Here is how I searched 15 crystals that contain sulfur for a band gap of 3.22 eV, to within 0.10 eV. Each candidate was calculated separately with G0W0@PBE in VASP. The structures themselves come from an earlier relaxation with PBEsol. Here are the candidates with their mean atomic mass, which I had beforehand:

```
candidate           mean atomic mass (u)
AlPbS2F (P4/mmm)                      63
Sc2AlGaS6 (Cm)                        38
Li3NbS4 (P-43m)                       30
K2SnAs2S6 (P-3)                       49
ZrSO (P-4m2)                          46
SbSI (P2_1/m)                         94
Mg2SeS (R-3m)                         40
K2S (antifluorite)                    37
Ge2TeS (R3m)                          76
Tl3AsSeS2 (Cm)                       119
ZnCdSeS (Pmm2)                        72
ZrTiPb2S6 (Amm2)                      75
VTl3SeS3 (R3m)                       105
RbInS2 (I-42d)                        66
Zn3TeSeS (P3m1)                       72
```

For crystals that contain sulfur, previous results suggest that a higher mean atomic mass tends to mean a smaller band gap, and I picked candidates accordingly.

The first crystal I calculated was AlPbS2F, which gave 0.60 eV. That was too low. I tried Li3NbS4 next, with a mean atomic mass of 30 u, which is lower, and found 5.07 eV. The last two points, on a straight line, suggest a mean atomic mass of about 44 u. Among those left, ZrSO is nearest with 46 u. It came out at 2.17 eV. From a linear estimate based on the last two results, the target should be near a mean atomic mass of 40 u. The closest remaining candidate is Mg2SeS, at 40 u, which gave 3.27 eV. That makes this the crystal I was after, matching 3.22 eV closely enough.